LDA calculations in GPAW 26.7.0 are used to find at which biaxial strain in the (001) plane the band gap of Ge5Te4S (Cm) equals 0.487 eV, within 0.002 eV. r2SCAN was used beforehand to relax the crystal structures. Calculations can be carried out only at the following settings: -1.2, 0, +1.2 and +2.4 %.

A first run at +1.2 % yields 0.376 eV.
This is too low, and one run does not show which way to go, so a second run is made at +2.4 %. It gives 0.276 eV.
The last two runs, joined by a straight line, put the target near −0.1 %. 0 % is the closest available setting and gives 0.480 eV.
The last step went the right way but not far enough, so the next run is at −1.2 %, further on. It gives 0.486 eV.
That result lies within the tolerance, so the search stops here after four runs.